Which of 10 crystals of space group I-4m2 that contain phosphorus has a minimum direct gap of 2.44 eV within 0.04 eV? The minimum direct gap is calculated with G0W0@PBE in VASP, one candidate at a time. The structures had been relaxed with PBEsol before these calculations. The known mean atomic mass of the candidates is as follows:

```
candidate  mean atomic mass (u)
In3AsP2                    80.2
AlIn2AsP2                  65.6
Ga2InAsP2                  65.2
Ga3As2P                    65.0
Al3AsP2                    36.3
Al2InSbP2                  58.7
Ga3AsP2                    57.7
AlGa2P3                    43.2
Al2InAsP2                  50.9
SrLiGaP2                   45.2
```

Among crystals of space group I-4m2 that contain phosphorus, a higher mean atomic mass has mostly gone with a smaller minimum direct gap in earlier results. The choice is guided by this. The search begins with Ga2InAsP2, with a minimum direct gap of 1.50 eV. A lower mean atomic mass should raise the result, so AlGa2P3 (43.2 u) is calculated next, giving 2.46 eV. This result is within tolerance of the target, so this is the crystal sought.